**Searching crystals of three elements for a given minimum direct gap**

Which of these 12 crystals of three elements has a minimum direct gap of 3.0 eV, within 0.1 eV? Each candidate is calculated in turn, with vdW-DF-cx in SIESTA. Before these calculations, the structures were relaxed with LDA.

The mean atomic mass of each candidate is already known:

| candidate | structure | mean atomic mass (u) |
|---|---|---|
| ScAl5N6 | R3 | 22.0 |
| LaAgI4 | Pmc2_1 | 125.7 |
| LiLaI4 | Pmc2_1 | 108.9 |
| YAl5N6 | R3 | 25.7 |
| ScInO3 | R3c | 41.6 |
| Ta3VO10 | Pm | 53.8 |
| Ba3GeO5 | I4/mcm | 62.7 |
| Al5InN6 | R3 | 27.8 |
| Al5GaN6 | R3 | 24.1 |
| Na3LiS4 | P-3m1 | 25.5 |
| BaTiO3 | Amm2 | 46.6 |
| ScAlN2 | R3m | 25.0 |

Among crystals of three elements, earlier results link the two properties. When the mean atomic mass is higher, the minimum direct gap is mostly smaller. The choice follows this. First candidate: YAl5N6, giving 3.6 eV. The last result is too high. So a crystal with a higher mean atomic mass is next: BaTiO3, with 46.6 u. It gives 2.3 eV. By a linear estimate the target lies at a mean atomic mass near 35.3 u. Among those left, ScInO3 is closest (41.6 u). Its result: 3.0 eV. This crystal matches the target 3.0 eV. The search stops after three runs.